This protocol describes a search through 11 crystals that contain fluorine for a band gap of 12.1 eV, within 0.3 eV. The candidates are calculated one by one with GPAW 26.7.0 at the GLLB-SC level. The calculations used structures that had first been relaxed with PBE. Each candidate is listed below with its mean atomic mass, which is known in advance.

```
candidate	structure	mean atomic mass (u)
LiZnF3	Cmcm	26
ZnF2	rutile	34
CaPdF6	R-3	33
KMgF3	cubic perovskite	24
RbNaF2	R-3m	37
NaF	rock salt	21
MgHgF4	Cmmm	50
Ca2PF	R-3m	33
KNaF2	R-3m	25
CsNaF2	R-3m	48
ScF3	R-3c	25
```

Among crystals that contain fluorine, a higher mean atomic mass mostly goes with a smaller band gap, as earlier results show. We use this to choose which candidate to calculate.

For RbNaF2, the first candidate, the band gap is 11.5 eV. That is too low, so a crystal with a lower mean atomic mass is next: ZnF2, with a mean atomic mass of 34 u. It gives 6.6 eV. ZnF2 does not follow the rule of thumb: its result lies further from the target. This shows that the mean atomic mass is not all that matters. The search continues. Since we are below the target, we move to a lower mean atomic mass. NaF, at 21 u, gives 12.0 eV. This crystal is therefore the one we were looking for, and the search ends after three runs.